## Finding a suitable minimum direct gap among crystals that contain boron

Among 11 crystals that contain boron, we search for one whose minimum direct gap equals 8.6 eV to within 0.3 eV. Each candidate is calculated in turn with PBEsol+D3(BJ) in SIESTA. Earlier calculations give the volume per atom of each candidate, as listed in the following table.

\begin{tabular}{lrr}
\hline
candidate & structure & volume per atom (Å³) \\
\hline
Al2BP3 & Imm2 & 16.98 \\
GaBP2 & P-4m2 & 15.39 \\
BN & wurtzite & 5.86 \\
BN & zinc blende & 5.85 \\
Al2BAs3 & I-4m2 & 19.44 \\
GaBSbP & R3m & 18.82 \\
In3BP4 & P-43m & 21.02 \\
AlBSbP & P3m1 & 19.05 \\
InBSbP & R3m & 21.26 \\
AlBSbP & R3m & 19.11 \\
BAs & zinc blende & 13.60 \\
\hline
\end{tabular}

Earlier results for crystals that contain boron show that those with a larger volume per atom mostly have a smaller minimum direct gap. This trend guides the choice among the candidates.

We begin with InBSbP, for which the calculation gives 0.9 eV. As the value is too low, the next candidate should have a smaller volume per atom. For BN (wurtzite), with 5.86 Å³, the calculation gives 8.4 eV. The search thus ends with this crystal, which matches the target of 8.6 eV within the tolerance. In total it took two runs.